# Finding a target minimum direct gap among crystals of three elements

We search 9 crystals of three elements for a minimum direct gap of 0.96 eV within 0.10 eV, running r2SCAN in GPAW for one candidate after another.

Earlier calculations give the following values of formation energy for the candidates.

| candidate | formation energy (eV/atom) |
|---|---|
| TaAlFe2 (Heusler) | −0.2779 |
| TiSi2C3 (P3m1) | −0.2389 |
| Mg4IBr7 (Cm) | −1.7290 |
| CdTiO3 (I4/mcm) | −2.4501 |
| KPb2Br5 (I4/mcm) | −1.4324 |
| SiSnSe4 (I-4) | −0.4583 |
| ZrHfSe4 (P2_1/m) | −1.4772 |
| HfZnN2 (I4_1/amd) | −1.1067 |
| SiGeO4 (Pc) | −2.3137 |

In earlier results for crystals of three elements, the minimum direct gap is mostly smaller where the formation energy is higher. The search relies on this within these crystals. Starting with Mg4IBr7, we obtain a minimum direct gap of 3.71 eV. That is too high, so a crystal with a higher formation energy comes next: TiSi2C3, with a formation energy of −0.2389 eV/atom. It gives 0.90 eV. This crystal matches the target of 0.96 eV, and the search ends after two runs.